This search covers 13 single layers. The aim is an ionisation energy of 5.14 eV, within 0.07 eV, calculated with PBE+D3 in VASP, one crystal after another. Before these calculations, another method, PBE+D3(BJ), relaxes the crystal structures. For each candidate, the band gap is already known from earlier calculations. The table collects these values.

```
candidate   band gap (eV)
Sb4Se3S3             0.55
Tl2O                 0.97
CdGeI6               0.36
SnO                  3.03
SrIF                 4.60
Sb2Se3               0.80
GaInSeS              1.36
Li3AlGa2S6           2.77
MgCdCl4              4.24
LiInI2Br2            1.72
Bi2Te3               1.06
GaTe                 1.52
InTe                 1.66
```

For single layers, earlier results link a larger band gap to a higher ionisation energy in most cases. That guides which candidate comes next.

We start with InTe and get 5.46 eV. Since the value is too high, we try Bi2Te3, which has a smaller band gap (1.06 eV). Result: 5.37 eV. The result lies above the target. Next is Sb2Se3, whose band gap is smaller (0.80 eV), and it yields 5.17 eV. Target reached: Sb2Se3 gives 5.17 eV, after three runs.